Finding the biaxial strain in the (001) plane that gives K2TaNbO6 (P4mm) its wanted in-plane stress

The task: find the biaxial strain in the (001) plane that gives K2TaNbO6 (P4mm) an in-plane stress of −5.593 GPa, within 0.600 GPa. We use PBE in VASP. The available runs use -2, -1, +1 and +2 %, and nothing lies in between.

At −1 %, the first calculation yields −3.400 GPa.

So far the value is too high. We know that more stretching needs more tensile stress. This points to −2 % as the next setting, and it yields −5.840 GPa.

This meets the target of −5.593 GPa within the tolerance, after two runs in total.

The runs suggest, by interpolation, that exactly −5.593 GPa lies at about −1.90 %.